## Finding the share of Zn replaced by Be that gives ZnSe (zinc blende) a set maximum zone-centre vibration frequency

At which share of Zn replaced by Be does the maximum zone-centre vibration frequency of ZnSe (zinc blende) reach 228.2 cm⁻¹, within 20.0 cm⁻¹? PBEsol calculations in Quantum ESPRESSO 7.5 answer this. Calculations are limited to the settings 0, 25, 50, 75 and 100 %.

The first run, at 100 %, gives 610.9 cm⁻¹.

The first run used an end setting of the range and its result was too high, so only settings on one side remain. The next is 50 %, which gives 518.7 cm⁻¹.

The step was in the right direction but fell short. Continuing to 25 % gives 464.1 cm⁻¹.

The value moved toward the target without reaching it. Going further, to 0 %, gives 215.6 cm⁻¹.

That meets the target 228.2 cm⁻¹ within the tolerance. Search complete after four runs.

Between the runs, interpolation gives about 1.3 % for a value of exactly 228.2 cm⁻¹.